### Searching films with (110) faces that contain antimony for a chosen surface energy

Among 12 films with (110) faces that contain antimony, we search for one with a surface energy of 0.710 J/m², within 0.030 J/m², calculating each candidate in turn with PBE in VASP. Each candidate's mean nearest-neighbour distance comes from earlier calculations and appears in the table below.

| candidate | crystal structure | film | mean nearest-neighbour distance (Å) |
|---|---|---|---|
| Ni3Sn2Sb2(110) | C2/m | 7.7 Å | 2.5502 |
| Li3Sb(110) | Fm-3m | 18.5 Å | 2.7622 |
| FeSbO4(110) | I4_1md | 7.1 Å | 1.9154 |
| TiCoSb(110) | half-Heusler | 6.2 Å | 2.4634 |
| TaCoSb(110) | half-Heusler | 6.3 Å | 2.5198 |
| ZnSnSb2(110) | I-42d | 6.8 Å | 2.7186 |
| InSb(110) | zinc blende | 11.7 Å | 2.8599 |
| LiPd2Sb(110) | Heusler | 9.0 Å | 2.6750 |
| MnPtSb(110) | half-Heusler | 11.0 Å | 2.6411 |
| MnNiSb(110) | half-Heusler | 6.3 Å | 2.5065 |
| SnSb(110) | P4/mmm | 8.7 Å | 2.9471 |
| Ga2SbP(110) | Pmn2_1 | 10.7 Å | 2.4326 |

Earlier data on films with (110) faces that contain antimony suggest that the mean nearest-neighbour distance and the surface energy move apart: a larger mean nearest-neighbour distance mostly comes with a lower surface energy. The choice of candidates follows this.

The first candidate is InSb(110), and its surface energy comes out at 0.359 J/m².

Since the value lies below the target, we choose MnPtSb(110) for its smaller mean nearest-neighbour distance, 2.6411 Å. Its result is 1.010 J/m².

On a straight line, the target sits at a mean nearest-neighbour distance around 2.7419 Å. We pick Li3Sb(110), whose mean nearest-neighbour distance of 2.7622 Å comes closest, and obtain 0.537 J/m².

Drawing a straight line through the latest two points, we expect the target at a mean nearest-neighbour distance of about 2.7179 Å. ZnSnSb2(110), with 2.7186 Å, is the nearest choice and returns 0.451 J/m².

The result for ZnSnSb2(110) moves away from the target, against the rule of thumb, so the mean nearest-neighbour distance is not all that counts. The search continues. Since the value lies below the target, we choose LiPd2Sb(110) for its smaller mean nearest-neighbour distance, 2.6750 Å. Its result is 0.692 J/m².

The result meets the target of 0.710 J/m², so this crystal is the answer.